This memo tracks a search through 13 crystals that contain titanium for a volume per atom of 13.2 Å³, within 0.8 Å³. Each candidate is run separately with PBE in VASP.

For reference, the known values of mean atomic mass are:

| candidate | structure | mean atomic mass (u) |
|---|---|---|
| Ti3H | Fm-3m | 36 |
| Ti2W | P4/nmm | 93 |
| MgTi2N2 | P-3m1 | 30 |
| Ti3B2 | R-3m | 33 |
| HfTi2Ge3 | Immm | 82 |
| HfTi2Si2 | P-3m1 | 66 |
| Ti2H7 | Fm-3m | 11 |
| TiTe2 | P4_2/nmc | 101 |
| TiTe2 | fluorite | 101 |
| TiH4 | Im-3m | 10 |
| LaTiH3 | P4/mmm | 38 |
| Hf2Ti | cubic Laves | 135 |
| Mg4Ti3N4 | P-43m | 27 |

Within crystals that contain titanium, the volume per atom is mostly larger when the mean atomic mass is higher, based on earlier results. We lean on that here.

We start with MgTi2N2. Its volume per atom is 14.6 Å³. Since the value is too high, we try Mg4Ti3N4, which has a lower mean atomic mass of 27 u. Result: 13.2 Å³. That matches the target of 13.2 Å³, and the search ends with this crystal.